A series of PBE calculations with VASP 6.6.1 was used to identify the share of Zn replaced by Mg at which the density of Zn5Cd3Se3S5 (Cm) comes to 3.97 g/cm³, within 0.06 g/cm³. Calculations are available only at the following settings: 0, 20, 60, 80 and 100 %.

The search started at 80 % with a result of 3.71 g/cm³. This lies below the target. A second run at 100 %, needed to determine the direction of change, yields 3.48 g/cm³.

The straight line through the last two points meets the target at roughly 57 %. We therefore ran 60 %, the nearest available setting, and obtained 3.94 g/cm³. The tolerance is thus satisfied, and the search terminates after three runs.